Take 12 elemental crystals. We're looking for a Drude plasma energy of 7.60 eV, to within 0.20 eV. We compute one candidate at a time, with PW91 in VASP. Earlier calculations gave the volume per atom for every candidate. The table lists them.

```json
[
  {"candidate": "Al", "structure": "I4_1/amd", "volume per atom (Å³)": 19.276},
  {"candidate": "W", "structure": "bcc", "volume per atom (Å³)": 16.242},
  {"candidate": "Mg", "structure": "hcp", "volume per atom (Å³)": 22.873},
  {"candidate": "Cu", "structure": "fcc", "volume per atom (Å³)": 12.015},
  {"candidate": "Sc", "structure": "hcp", "volume per atom (Å³)": 24.446},
  {"candidate": "Pd", "structure": "fcc", "volume per atom (Å³)": 15.353},
  {"candidate": "Rh", "structure": "fcc", "volume per atom (Å³)": 14.116},
  {"candidate": "Nb", "structure": "bcc", "volume per atom (Å³)": 18.140},
  {"candidate": "Hf", "structure": "hcp", "volume per atom (Å³)": 22.409},
  {"candidate": "Li", "structure": "fcc", "volume per atom (Å³)": 20.332},
  {"candidate": "Zr", "structure": "hcp", "volume per atom (Å³)": 23.342},
  {"candidate": "Mo", "structure": "bcc", "volume per atom (Å³)": 15.851}
]
```

Earlier results on elemental crystals tell us something. Volumes per atom and Drude plasma energies mostly move in opposite directions there. A larger volume per atom points to a lower Drude plasma energy. That guides the search.

1. Let's begin with Cu. We get 8.95 eV.
2. Above target. Next is Rh, whose volume per atom is larger, at 14.116 Å³. We get 9.87 eV.
3. That's the wrong way for Rh, even though the rule of thumb said otherwise. So the volume per atom isn't everything. The search goes on. With the result above the target, the search moved to W, whose volume per atom is larger at 16.242 Å³, and obtained 7.60 eV.

So this is the crystal we were looking for.